A survey of crystals that contain lithium for a prescribed elastic constant C44

The aim here is to identify, among 11 crystals that contain lithium, a crystal whose elastic constant C44 equals 12 GPa within 3 GPa. Candidates are calculated one after another with PBEsol in CP2K 2026.2. Previous calculations supply the following values of the formation energy for the candidates.

```
candidate,formation energy (eV/atom)
LiCrRu2 (Heusler),0.1421
LiHg (CsCl type),-0.4417
LiCdPtSn (F-43m),-0.4229
LiInSe2 (I4_1/amd),-0.7614
CsLiI2 (P-3m1),-1.4800
LiMgAuPd (F-43m),-0.5040
LiCo2Sn (Heusler),0.1718
Li2GaPt (F-43m),-0.6335
LiAlCd2Se4 (I-42m),-0.8067
LiZnPTe4 (I-4),-0.2465
LiPd2Sn (Heusler),-0.5673
```

For crystals that contain lithium, earlier results suggest that a higher formation energy usually accompanies a higher elastic constant C44, and the candidates are chosen with this in mind.

The first calculation, for LiHg, gives an elastic constant C44 of 32 GPa.

The result lies above the target. A candidate with a lower formation energy is therefore selected, namely LiInSe2, at -0.7614 eV/atom, and its calculation yields 25 GPa.

A straight line through the preceding two results meets the target at a formation energy of approximately -1.3551 eV/atom. The candidate closest to this is CsLiI2, with -1.4800 eV/atom, and it yields 11 GPa.

This crystal is therefore the one sought, and the search ends.